Which of these 10 crystals of space group Pm-3m has a longitudinal speed of sound of 8.24 km/s, to within 0.10 km/s? We work through them one at a time with PBE in CP2K 2026.2. For each candidate, the volume per atom is known from earlier calculations and is given in the following table.

| candidate | volume per atom (Å³) |
|---|---|
| Sc3PbB | 20.540 |
| Pb4Se3S | 29.765 |
| Sc3AlGe | 25.312 |
| Ta3WC4 | 10.903 |
| Sc3AlSi | 24.604 |
| Zr3InN4 | 12.665 |
| Sr4Te3Se | 36.312 |
| Sc3AlC | 18.314 |
| Sc3SnB | 20.203 |
| Sc3InN | 17.842 |

To pick candidates we lean on earlier results for crystals of space group Pm-3m: those with a larger volume per atom mostly have a lower longitudinal speed of sound.

We start with Sc3AlSi, which gives 6.69 km/s. Too low. The next candidate is Sc3AlC, with a smaller volume per atom of 18.314 Å³, and it gives 8.23 km/s. That is within the tolerance, so this is the crystal we were looking for.